Target: a lattice parameter c of 34.0681 Å for ZrHf2TiO8 (R3m), within 0.0200 Å. Setting to vary: pressure. Each value is calculated with PET-OMAD-S in UPET. Only 0, 2, 4, 6 and 8 GPa can be used as settings.

At 0 GPa, the first run gives 34.1688 Å. The value so far is too high. Since pressure usually shortens the lattice parameters, the next setting is 4 GPa. It gives 33.9867 Å. Draw a straight line through the last two points. It hits the target near 2.2 GPa. The next run is at 2 GPa and gives 34.0769 Å. That is close enough to 34.0681 Å. We stop here.